### Search among crystals that contain aluminium for a specified Young's modulus

The task is to find, among 8 crystals that contain aluminium, one whose Young's modulus equals 106 GPa within 5 GPa. Each candidate is calculated in turn with MACE at the MACE-MPA-0 level.

The volume per atom of each candidate is known from earlier calculations and is listed in the following table.

```
candidate   structure  volume per atom (Å³)
Al2CoPt        P4/mmm                  13.2
AlInP2          P-4m2                  23.5
Al5InWO12          P1                  10.0
Al3AsN2        Cmc2_1                  13.7
Al6Au5Pd         C2/m                  17.0
AlGa2BSb4          Pm                  26.8
Al2Cu2SeS3         C2                  19.6
AlGaSbP          Pmm2                  24.8
```

In earlier results for crystals that contain aluminium, the volume per atom and the Young's modulus mostly change in opposite directions: a larger volume per atom is accompanied by a lower Young's modulus. The choice of candidates follows this trend.

The search is begun with AlGa2BSb4, for which 68 GPa is obtained.

The value falls short of the target. Next, AlInP2 is chosen for its smaller volume per atom (23.5 Å³), and 103 GPa is obtained.

The target, 106 GPa, is met by this crystal, which is therefore the one sought.